We look for the strain along [1-100] under uniaxial stress that brings the uniaxial stress of InSb (wurtzite) to 0.599 GPa, with a tolerance of 0.080 GPa. Each run uses r2SCAN in VASP. You can run the calculation only at -1.5, -0.75, +0.75 and +1.5 %.

A first calculation at −0.75 % gives −0.458 GPa. The current value is too low. From physics we know that more stretching needs more tensile stress, so +1.5 % is the sensible next choice. It yields 0.862 GPa. Drawing a straight line through the last two results puts the target near +1.05 %. The run at +0.75 %, the nearest setting, gives 0.439 GPa. The target of 0.599 GPa lies between the results for +0.75 % and +1.5 %, which are neighbours among the available settings. Neither result falls within the tolerance, so the search ends without a match. The closest is +0.75 % with 0.439 GPa, and linear interpolation puts the target at about +1.03 %.